## Finding the strain along [100] under uniaxial stress that sets the transverse strain of GaTlTeSe (Fmmm)

We wish to know the strain along [100] under uniaxial stress at which the transverse strain of GaTlTeSe (Fmmm) comes to −0.22 %, give or take 0.05 %. Calculations with PET-OMAD-S, carried out in UPET, will settle the question. We are restricted to the settings -1.6, -0.8, +0.8 and +1.6 %, since runs are possible at these and at no others.

The first run, at +1.6 %, gives −0.44 %.

It is known that a crystal that is stretched in one direction usually shrinks across it. With the present result too low, that points us towards +0.8 %, and the calculation there gives −0.23 %.

This is within the tolerance, so the search stops here.